Target for Al3In3Sb5As (Pmm2): mean nearest-neighbour distance of 2.6983 Å, tolerance 0.0010 Å. The setting varied is biaxial strain in the (001) plane. Calculations use r2SCAN in the unnamed plane-wave code. Only -1, 0, +1 and +2 % are open for calculation.

Starting at +1 %: 2.6892 Å. As stretching a crystal usually moves its atoms apart, a value that is too low calls for a step toward +2 %. That run gives 2.6988 Å. The target is met within tolerance after two runs. No further runs.